## Screening crystals of space group P3m1 that contain sulfur for a specified bulk modulus

Find, among 10 crystals of space group P3m1 that contain sulfur, one with a bulk modulus of 42.4 GPa within 0.6 GPa. Each candidate is calculated in turn with rev-vdW-DF2 in VASP. Start from volume per atom, known for each candidate from earlier calculations.

| candidate | volume per atom (Å³) |
|---|---|
| AlSiPS | 21.256 |
| AlSnPS | 24.390 |
| GeSeS | 21.366 |
| TiWSe2S2 | 19.623 |
| SnSeS | 24.633 |
| ZrSeS | 23.772 |
| WSeS | 19.189 |
| HfPtS4 | 20.852 |
| AlGePS | 22.015 |
| TiSeS | 20.176 |

Guide: in earlier results for crystals of space group P3m1 that contain sulfur, the bulk modulus is mostly lower where the volume per atom is larger.

Candidate 1 is AlSnPS, which gives 32.7 GPa.

Too low, so the next pick has a smaller volume per atom: AlSiPS, 21.256 Å³, giving 37.1 GPa.

This is too low, so a crystal with a smaller volume per atom comes next: TiWSe2S2, with a volume per atom of 19.623 Å³. It gives 48.9 GPa.

By a straight line through the last two points, the target needs a volume per atom near 20.523 Å³. HfPtS4, with 20.852 Å³, is closest among the rest and yields 42.2 GPa.

This is the crystal sought, found after four runs.